Which biaxial strain in the (11-20) plane gives the target minimum direct gap in GaN (wurtzite)

At which biaxial strain in the (11-20) plane does the minimum direct gap of GaN (wurtzite) reach 1.69 eV, to within 0.03 eV? Calculations with PBEsol in Quantum ESPRESSO answer this. The choice is restricted to -1.2, 0, +1.2 and +2.4 %.

First run at 0 %: the result is 1.90 eV. Too high. The direction is not yet known, so a second run is made at +2.4 %. It gives 1.48 eV.

A straight line through the two latest points meets the target at roughly +1.2 %. Next is +1.2 %, the nearest available, giving 1.69 eV. This is close enough, and the search ends.